A target effective hole mass among crystals that contain bismuth

Goal: an effective hole mass of 1.81 mₑ, within 0.06 mₑ, among 11 crystals that contain bismuth. Method: SCAN in VASP 6.6.1, applied to one candidate after another. For each candidate, earlier calculations provide the band gap. These values are collected below.

| candidate | band gap (eV) |
|---|---|
| Sc2AlBiO6 (R3) | 3.182 |
| La2AlBiO6 (P-6m2) | 2.548 |
| Ta2PbBi2O9 (I4/mmm) | 2.066 |
| Sc2AlBiO6 (P-6m2) | 2.326 |
| Sr6BiSbN2 (Fm-3m) | 0.482 |
| Cs2AgBiCl6 (Fm-3m) | 1.984 |
| RbBiO2 (R-3m) | 0.935 |
| Rb2AgBiCl6 (Fm-3m) | 1.956 |
| AlBiO3 (I4/mcm) | 1.859 |
| Sc3BiO6 (R3) | 3.299 |
| ScAl2BiO6 (R3) | 3.345 |

For crystals that contain bismuth, band gap and effective hole mass tend to rise together. A larger band gap mostly means a larger effective hole mass. This trend steers the search.

Starting with La2AlBiO6, we obtain 1.05 mₑ. Below the target, so we move to a larger band gap. Sc3BiO6 (3.299 eV) yields 7.71 mₑ. We are above the target. We pick a crystal with a smaller band gap. That is Sc2AlBiO6 (R3), with 3.182 eV, and it gives 1.80 mₑ. This crystal is the one sought. The search took three runs.